This section looks at the lattice parameter a of CuAgCl2 (P3m1). We look for the pressure where it equals 3.839 Å, within 0.020 Å. All runs use PBE in VASP. The runs are limited to 0, 2, 4 and 6 GPa.

At 0 GPa, the first run gives 3.938 Å.

The value so far is too high. We know that pressure usually shortens the lattice parameters. So the next run used 2 GPa. It gave 3.825 Å. This result is within the tolerance. The search took two runs in total.